# Finding the biaxial strain in the (0001) plane that gives AlGaInP3 (P3m1) a target volume per atom

This search asks at which biaxial strain in the (0001) plane the volume per atom of AlGaInP3 (P3m1) reaches 22.216 Å³, within 0.060 Å³. PBEsol calculations in the unnamed code answer it. The data set contains runs at -2, -1, 0, +1 and +2 % only.

Starting at 0 %, the calculation gives 21.924 Å³. Because the value is too low and stretching a crystal usually gives it more volume, the search chooses +1 % next. That run returns 22.246 Å³.

With this result inside the tolerance, the search is complete. Between the runs, interpolation reaches exactly 22.216 Å³ at roughly +0.91 %.